## Finding the strain along [0001] under uniaxial stress at which Si5SnC6 (P3m1) reaches a chosen mean nearest-neighbour distance

The question here is at which strain along [0001] under uniaxial stress the mean nearest-neighbour distance of Si5SnC6 (P3m1) reaches 1.9108 Å, within 0.0020 Å. Calculations with GFN1-xTB in tblite answer it. One thing to be aware of is that the setting cannot be varied freely. Runs are possible at -4.5, -3, -1.5 and 0 % and at no other values.

At 0 %, the starting point, the result is 1.9344 Å. The current result is too high, and stretching a crystal usually moves its atoms apart. Putting those two together, the next setting to try was -3 %. It gave 1.9119 Å. That is close enough: -3 % gives 1.9119 Å, and the target of 1.9108 Å is met after two runs.